Target: a strain normal to the plane of 1.1 % ± 0.1 % for CoH2O2 (P-3m1). Setting varied: biaxial strain in the (0001) plane. Method: optB88-vdW in SIESTA. Runs are available only at -1.6, -0.8, +0.8 and +1.6 %.

Run 1 at −0.8 %: 0.7 %. Because a crystal that is stretched in a plane usually gets thinner across it, a value that is too low calls for a move toward −1.6 %. That run gives 1.4 %. The target of 1.1 % lies between the results for the neighbouring settings −1.6 % and −0.8 %, but neither is within the tolerance. The closest is −1.6 %, with 1.4 %. A straight line between the two results reaches the target at about −1.26 %.